Problem: at which strain along [100] under uniaxial stress does the volume per atom of Si2GeO6 (C222) reach 14.91 Å³, within 0.01 Å³? We answer this with calculations using MACE-MPA-0 in MACE. Only the settings -1.6, -0.8, 0, +0.8 and +1.6 % are available for the calculations.

Step 1: run at 0 %. The value is 14.83 Å³. The value so far is too low. We know that stretching a crystal usually gives it more volume. This tells us which side to search. The next setting is +0.8 %, and it gives 14.87 Å³. A straight line through the last two runs reaches the target at about +1.60 %. The nearest available setting is +1.6 %. It gives 14.91 Å³. At +1.6 % we obtain 14.91 Å³. This lies within the tolerance, so the answer is +1.6 %. The search used three runs.